Which biaxial strain in the (0001) plane gives Al2AsP (P3m1) the wanted density

Here is how I found the biaxial strain in the (0001) plane at which Al2AsP (P3m1) has a density of 3.047 g/cm³, to within 0.007 g/cm³. All runs were done with GFN1-xTB in tblite 0.8.0. The settings open to us are 0, +1, +2 and +3 %, and no other values can be run.

My starting point was +2 %, and the result there was 3.004 g/cm³. Since the value was too low and stretching a crystal usually lowers its density, the sensible next step was 0 %. It gave 3.094 g/cm³.

The last two runs, joined by a straight line, point to about +1.0 %. I ran the nearest setting available, +1 %, which came out at 3.049 g/cm³. Since this lies within the tolerance, the search was complete after three runs.

The runs I mentioned are gathered in the following table, in the same order as I ran them.

| strain (%) | density (g/cm³) |
|---|---|
| 2 | 3.004 |
| 0 | 3.094 |
| 1 | 3.049 |